# Setting the density of Rb2Se (antifluorite) by adjustment of the biaxial strain in the (001) plane

We seek the biaxial strain in the (001) plane at which Rb2Se (antifluorite) attains a density of 3.21 g/cm³, within 0.01 g/cm³, using r2SCAN calculations in VASP 6.6.1. Calculations are, however, available only at -0.75, 0, +0.75 and +1.5 %, so the answer must be drawn from these settings alone.

The first run, at 0 %, gives 3.18 g/cm³. Because stretching a crystal usually lowers its density, a value that is too low indicates which side of the range to explore. The next run, at -0.75 %, yields 3.21 g/cm³. This agrees with the target of 3.21 g/cm³ to within the tolerance, and the search ends after two runs.